At which biaxial strain in the (001) plane does the minimum direct gap of Bi2SeO2 (I4/mmm) come to 1.24 eV, within 0.02 eV? The following runs with PBEsol in VASP 6.6.1 settle this. The available settings are 0, +0.75, +1.5 and +2.25 %. Calculations at any other setting cannot be requested.

The search begins with a run at 0 %, which gives 1.44 eV. The first run used the setting at one end of the available range, and its result was too high. That leaves only the settings on one side, so the workflow moves on to +0.75 %, which gives 1.33 eV.

The linear estimate from the last two runs is about +1.36 %, so the next run is at +1.5 %, the nearest available setting. It gives 1.23 eV. With that, the target is reached within the tolerance and the workflow stops.